Here the task is to tune the strain along [001] under uniaxial stress until the volume per atom of ReWMo2O12 (I4mm) is 14.53 Å³, within 0.02 Å³. The runs are done with MACE-MPA-0 in MACE. The settings you can choose from are -1.2, 0, +1.2 and +2.4 %, and nothing in between can be run.

We start at 0 % and get 14.42 Å³. At this point the result is too low, and stretching a crystal usually gives it more volume. The search therefore continues with +2.4 %, which yields 14.67 Å³. The linear estimate from the last two runs is about +1.1 %. Of the available settings, +1.2 % is nearest. It gives 14.54 Å³. We are within the tolerance now, so the search stops here after three runs.